Which biaxial strain in the (111) plane gives Sr2MgIrO6 (Fm-3m) a mean nearest-neighbour distance of 2.1277 Å, within 0.0006 Å? We answer this with PBE calculations in VASP 6.6.1. Here the calculation accepts only a few settings, namely -1, 0, +1 and +2 %.

A first calculation at 0 % gives 2.1264 Å. The last value is too low, and stretching a crystal usually moves its atoms apart. So we step to +2 %, where the calculation returns 2.1293 Å. If we draw a straight line through the last two results, it hits the target near +0.9 %. At +1 %, the nearest setting, we obtain 2.1278 Å. The result matches 2.1277 Å within the tolerance, which ends the search.